The task is to find, among 12 crystals of space group Pm-3m, one with a density of states near the Fermi level of 0.374 states/eV per atom within 0.020 states/eV per atom. Candidates are calculated one after another using r2SCAN+D3(BJ) in GPAW.

From previous calculations we already know the volume per atom of each candidate. These values are collected in the following table.

```
candidate	volume per atom (Å³)
LaB6	10.10
Se	21.79
Sr3MgO	29.51
Ba3MgO	34.91
P	14.16
Te	31.55
Sb	28.76
Ca3MgO	24.10
Si	15.91
In	27.17
Sn	28.00
As	19.43
```

To guide the choice, we rely on earlier results for crystals of space group Pm-3m: where the volume per atom is larger, the density of states near the Fermi level is mostly higher as well.

For P, the first candidate, the calculated density of states near the Fermi level is 0.292 states/eV per atom. The result is below the target, so we move to a crystal with a larger volume per atom. We choose As (19.43 Å³), which gives 0.371 states/eV per atom. That is within the tolerance, so the search ends here after two runs.